**Crystals that contain hafnium: a search on Drude plasma energy**

Question: which of 14 crystals that contain hafnium has a Drude plasma energy of 3.003 eV, within 0.100 eV? We calculate the Drude plasma energy one candidate at a time, using r2SCAN in the unnamed plane-wave code. Earlier calculations give the volume per atom of each candidate. The table below lists them.

| candidate | structure | volume per atom (Å³) |
|---|---|---|
| HfVWC2 | R3m | 12.013 |
| Hf2TiNbN2 | Amm2 | 14.141 |
| HfTaN2 | P-6m2 | 11.050 |
| ZrHfTiN3 | Imm2 | 11.141 |
| HfWC2 | P-3m1 | 11.847 |
| HfMoC | P3m1 | 14.084 |
| ZrHfCN | R3m | 12.317 |
| HfNbSi2 | R-3m | 17.940 |
| HfMoSi | Fmmm | 16.115 |
| HfNb2C3 | P-3m1 | 11.634 |
| Hf2InC | R3m | 17.614 |
| Hf2S | P6_3/mmc | 19.376 |
| HfTiSiGe | Cmm2 | 16.754 |
| HfTiC | R3m | 14.739 |

The choice is guided by earlier results for crystals that contain hafnium. They show that a larger volume per atom mostly comes with a lower Drude plasma energy.

We start with ZrHfTiN3. The result is 7.281 eV.

Since the value is too high, we look for a larger volume per atom. Hf2S has 19.376 Å³. It gives 2.975 eV.

This crystal matches the target within the tolerance. The search is done.